Biaxial strain in the (001) plane required for a target density in ZrN (rock salt)

The target is a density of 7.30 g/cm³ for ZrN (rock salt), within 0.01 g/cm³, and the setting to be found is the biaxial strain in the (001) plane. All runs use PBEsol in VASP 6.6.1. Only the settings 0, +0.8, +1.6 and +2.4 % can be used for the calculations.

The search begins at 0 %. The result is 7.40 g/cm³.

The value so far is too high. Since stretching a crystal usually lowers its density, the next run moves to +0.8 %, which gives 7.30 g/cm³.

With this result inside the tolerance, the search for 7.30 g/cm³ is complete after two runs.